# Choice of share of Te replaced by Se for a target lattice parameter c in GeSnSb2Te5 (Cm)

The share of Te replaced by Se at which the lattice parameter c of GeSnSb2Te5 (Cm) equals 9.505 Å, to within 0.010 Å, is found by calculations in MACE with MACE-MPA-0. The set of settings for which results can be obtained is limited to 0, 40, 60, 80 and 100 %.

The first run, at 0 %, gives 9.873 Å. The first run, made at the end of the available range, gave too high a value. This leaves the settings on one side only. Of these, 60 % is next, and it yields 9.537 Å. Right direction, too short a step. The next run, at 100 %, gives 9.369 Å. The results at 60 % and 100 % bracket the target. A run at 80 %, which lies between them, gives 9.509 Å. This meets the target 9.505 Å within the tolerance. The search ends, having taken four runs.